# Screening of crystals of space group P2_1/m for a target band gap

To identify which of 8 crystals of space group P2_1/m reaches a band gap of 1.476 eV within 0.100 eV, the band gap is calculated candidate by candidate with PBEsol as implemented in GPAW 26.7.0. Earlier calculations provide the volume per atom for each candidate, as summarized below.

| candidate | volume per atom (Å³) |
|---|---|
| CsLuSeS | 28.4 |
| TaVO5 | 12.9 |
| KHS | 22.1 |
| CoNiB2 | 7.7 |
| NaHS | 16.5 |
| NiPtSiGe | 14.1 |
| PdPtSi2 | 14.8 |
| RbHS | 25.4 |

In earlier results for crystals of space group P2_1/m, crystals with a larger volume per atom were mostly found to have a larger band gap, and this was taken into account in choosing the next candidate. The first crystal examined is NaHS, and its band gap is 3.133 eV. The result lies above the target. Accordingly, TaVO5, whose volume per atom of 12.9 Å³ is smaller, is calculated next and gives 1.534 eV. The target of 1.476 eV is reached within the tolerance, and the search was completed after two runs with this crystal.